### Identifying, among crystals of space group Imm2 that contain ruthenium, a crystal of given minimum optical phonon frequency

This search looks for a crystal with a minimum optical phonon frequency of 157 cm⁻¹, within 3 cm⁻¹, among 11 crystals of space group Imm2 that contain ruthenium. Each candidate is calculated separately with PET-OMat-S as implemented in UPET.

The bulk modulus of each candidate is known from earlier calculations and is listed below.

```
candidate  bulk modulus (GPa)
CoPdRuSi6               143.8
CoNiRuSi6               163.2
NiIrRuSi6               160.7
CoPtRuSi6               148.8
CoNiRuGe6               116.6
CoCuRu                  175.3
CoNiRu                  203.8
NiPdRuSi6               145.1
CoRhRu                  208.4
NiPtRuSi6               151.7
Al6CoNiRu               115.6
```

Earlier results show that for crystals of space group Imm2 that contain ruthenium the minimum optical phonon frequency is mostly higher when the bulk modulus is higher. The choice of candidates follows this trend.

For the first candidate, CoPtRuSi6, the minimum optical phonon frequency comes out as 83 cm⁻¹. This is below the target, so a crystal with a higher bulk modulus is taken next: CoRhRu, with a bulk modulus of 208.4 GPa. It gives 158 cm⁻¹. This lies within the tolerance, which identifies this crystal as the one sought.